## Adjusting the biaxial strain in the (001) plane to set the density of PtSn4 (Ccce)

Using PET-OMat-S in UPET, we seek the biaxial strain in the (001) plane for which the density of PtSn4 (Ccce) comes to 8.847 g/cm³, allowing a tolerance of 0.008 g/cm³. Only the settings 0, +0.5, +1 and +1.5 % were available for the calculations, and any answer must be drawn from them.

The first run, at 0 %, gives 8.954 g/cm³. The value so far was too high. Because stretching a crystal usually lowers its density, the next run used +0.5 %, which gave 8.903 g/cm³.

The straight line through the two latest points crosses the target at about +1.05 %, and the nearest available setting, +1 %, yields 8.848 g/cm³. This meets the target of 8.847 g/cm³ within the tolerance, and the search stops.

The following table summarizes each of the runs described above, listed in the order they were made.

```
strain (%)  density (g/cm³)
0                     8.954
0.5                   8.903
1                     8.848
```